Runs with r2SCAN in GPAW are used to find the pressure at which CaC2 (I4/mmm) has a band gap of 1.35 eV, to within 0.05 eV. Calculations are available only at the following settings: 0, 5, 10, 15 and 20 GPa.

The first setting tried is 15 GPa, and the value there is 0.86 eV. That falls short of the target, but one point alone does not indicate which way to go. A second run at 20 GPa gives 0.66 eV.

A linear estimate based on the last two runs gives about 2.7 GPa. Taking the nearest available setting, 5 GPa, the result is 1.34 eV. The result agrees with the target of 1.35 eV within the tolerance, so the search stops here.